Among 9 crystals that contain gallium, the aim is to find a crystal with a minimum direct gap of 3.012 eV, within 0.050 eV. Each candidate is calculated in turn, using PBEsol in GPAW. The structures used here were relaxed beforehand with PBE, a separate method from the one used for the properties.

The following table lists the known mean atomic mass of each candidate.

```
candidate          mean atomic mass (u)
Al2GaAsP2 (P3m1)                   43.4
AlGa5As6 (Cm)                      68.8
AlGa4P5 (Imm2)                     46.1
GaAlAs2 (P-4m2)                    61.6
GaN (zinc blende)                  41.9
GaAlSb2 (Pmc2_1)                   85.1
Sc2Ga2SiO8 (C2/m)                  29.6
Ga2CdO4 (spinel)                   45.1
Al4GaAs5 (Imm2)                    55.2
```

In earlier results for crystals that contain gallium, crystals whose mean atomic mass is higher mostly have a minimum direct gap that is smaller, which serves as a guide for the selection.

For Al2GaAsP2, the first crystal calculated, the minimum direct gap is 1.506 eV. The result falls short of the target, so the search moves to Sc2Ga2SiO8, whose mean atomic mass of 29.6 u is lower. It gives 2.991 eV. Since the result lies within the tolerance around the target of 3.012 eV, this crystal is the one sought, and the search is complete.